**Matching a wanted mean nearest-neighbour distance within crystals of space group Fmm2**

The task is to find, among 13 crystals of space group Fmm2, a crystal with a mean nearest-neighbour distance of 2.418 Å to within 0.030 Å. Each candidate is calculated in turn with r2SCAN in the unnamed code. The table below gives the known mean atomic mass of each candidate.

| candidate | mean atomic mass (u) |
|---|---|
| In3Au12Sb | 177 |
| Zn3CdTe2Se2 | 90 |
| CdCu2SnTe2S2 | 85 |
| Tl4Se3S | 136 |
| Zr2HfSnTe2O6 | 69 |
| Li3PSe2S2 | 34 |
| Hg2Pb2Te3Se | 160 |
| YScAl2In4N8 | 47 |
| Ag2HgGeSe2S2 | 89 |
| Ti3MoSi2 | 49 |
| K3PSe2S2 | 46 |
| Na3PSe2S2 | 40 |
| CdCu2SiSe2S2 | 61 |

Previous results for crystals of space group Fmm2 suggest that their mean nearest-neighbour distance mostly rises with the mean atomic mass, being larger where the mean atomic mass is higher. This relation guided which candidates were tried.

The first candidate is Ti3MoSi2, whose mean nearest-neighbour distance comes out as 2.552 Å. With the result too high, the search moves to Li3PSe2S2, whose mean atomic mass of 34 u is lower, and obtains 2.263 Å. A straight line through the last two results puts the target at a mean atomic mass of about 42 u. Of the remaining candidates, Na3PSe2S2 comes closest (40 u), and it gives 2.390 Å. The search thus ends with this crystal as the one that was sought.